# Finding the biaxial strain in the (100) plane at which GaIn3As2N2 (P-4m2) reaches a target mean nearest-neighbour distance

For GaIn3As2N2 (P-4m2), which biaxial strain in the (100) plane brings the mean nearest-neighbour distance to 2.290 Å, within 0.001 Å? We calculate it with MACE-MPA-0, using MACE 0.3.16. The settings we can actually compute are -2, -1, 0, +1 and +2 %, and no others.

Run one, at 0 %: 2.285 Å. The value so far is too low. Since stretching a crystal usually moves its atoms apart, the next setting to try is +2 %, and it gives 2.294 Å. Fit a straight line to the last two results and the target lands at roughly +1.1 %. At +1 %, the nearest setting, we get 2.290 Å. This is close enough to 2.290 Å, within the tolerance. The search ends after three runs.